Finding the biaxial strain in the (001) plane at which MgZn2 (cubic Laves) attains a chosen density

At what biaxial strain in the (001) plane does MgZn2 (cubic Laves) reach a density of 5.475 g/cm³, within 0.008 g/cm³? I addressed this with a series of PBEsol calculations in VASP. Calculations can be carried out only at the following settings: -3, -2, -1 and 0 %.

I started the search at 0 %, which gave 5.394 g/cm³.

The value obtained so far was too low. Since stretching a crystal usually lowers its density, I chose -1 % as the next setting, which gave 5.470 g/cm³.

With this value inside the tolerance, I stopped the search after two runs in total.